We look for the biaxial strain in the (001) plane that brings the band gap of K2Te (antifluorite) to 2.217 eV, allowing a deviation of 0.004 eV. The runs are PBE+D3 calculations carried out in GPAW 26.7.0. Here the available settings are -2, -1, 0, +1 and +2 %, and results exist for no others.

The search opens with a run at -1 %, which gives 2.225 eV. Since the result is too high and a single point gives no direction, a second run at +1 % is needed. It yields 2.171 eV. Since the results at -1 % and +1 % bracket the target, we choose 0 %, which lies between them, and obtain 2.215 eV. The result agrees with 2.217 eV to within the tolerance, and no further runs are needed. An interpolation between the runs puts exactly 2.217 eV at roughly -0.20 %.